This example shows how to search for the biaxial strain in the (100) plane that brings the minimum direct gap of B3PN2 (Imm2) to 1.16 eV, within 0.01 eV. Each run is a BLYP calculation in SIESTA 5.4.2. You cannot pick any setting you like, though. A run can be carried out at 0, +1.2, +2.4 and +3.6 % only.

At 0 %, the first run comes out at 1.32 eV. Our first run sat at one end of the range of settings, and the value it gave was too high. The only way forward is towards the other end, so we try +1.2 % next and obtain 1.25 eV. If we draw a straight line through the last two results, it meets the target at roughly +2.7 %. We therefore run at +2.4 %, the closest available setting, and get 1.16 eV. This is near enough to 1.16 eV, so we stop after three runs.

To sum up, the following table gathers the runs described so far, listed in the order in which they were done.

```
strain (%)  minimum direct gap (eV)
0                              1.32
1.2                            1.25
2.4                            1.16
```